For Lu2Ge2O5 (P-3m1), the task is to tune the pressure until the mean nearest-neighbour distance is 2.2352 Å to within 0.0010 Å. The calculations were done with PBEsol in the unnamed plane-wave code. Only 0, 1.5, 3, 4.5 and 6 GPa are available as settings for the runs, so intermediate values can't be checked directly.

The first run, at 1.5 GPa, gives 2.2448 Å. As the value is too high and pressure usually brings the atoms closer together, the search shifts to 4.5 GPa. That run gave 2.2317 Å.

Drawing a straight line through the last two results puts the target at roughly 3.7 GPa. The closest available setting, 3 GPa, gives 2.2381 Å. The target of 2.2352 Å falls between the results for 3 GPa and 4.5 GPa, two neighbouring settings, yet neither one is close enough. 3 GPa comes nearest at 2.2381 Å. Interpolating linearly between them puts the target at roughly 3.7 GPa.

The table below gathers every run from the steps above, in chronological order.

```
pressure (GPa)  mean nearest-neighbour distance (Å)
1.5                                          2.2448
4.5                                          2.2317
3                                            2.2381
```